## Picking one of the crystals of space group P4/mmm to match a density

Question: which of 10 crystals of space group P4/mmm has a density of 9.57 g/cm³, within 0.20 g/cm³? Density was calculated one candidate at a time with PBEsol in VASP. The table lists the candidates and their mean atomic mass, which is known in advance.

```
candidate,mean atomic mass (u)
Si3Br,41
LuMgH5,29
LiBi,108
TaSi,105
NaScTe2,81
Ag3BiSb2,129
Al3Au,69
Na,23
GeSnH6,25
ZrB,51
```

Among crystals of space group P4/mmm, a higher mean atomic mass has mostly gone with a higher density in earlier results, so the search uses that.

First candidate: LiBi, with a density of 7.74 g/cm³.

Below target, so the next candidate has a higher mean atomic mass: Ag3BiSb2 at 129 u. It gives 9.64 g/cm³.

This crystal meets the target within the tolerance. Total: two runs.